Biaxial strain in the (100) plane as a control on the mean nearest-neighbour distance of Zr4HfTiN6 (Cm)

Using MACE-MPA-0 in MACE, we look for the biaxial strain in the (100) plane that brings the mean nearest-neighbour distance of Zr4HfTiN6 (Cm) to 2.1719 Å, allowing a tolerance of 0.0030 Å. Calculations are available only at the following settings: -3.6, -2.4, -1.2 and 0 %.

The search opens with a run at -2.4 %, which gives 2.1987 Å. The current value is too high, and the physics offers a clear guide here: stretching a crystal usually moves its atoms apart. Following this, the search turns to -3.6 %, where the value is 2.1733 Å. The value falls within the tolerance, and the search stops here, having used two runs.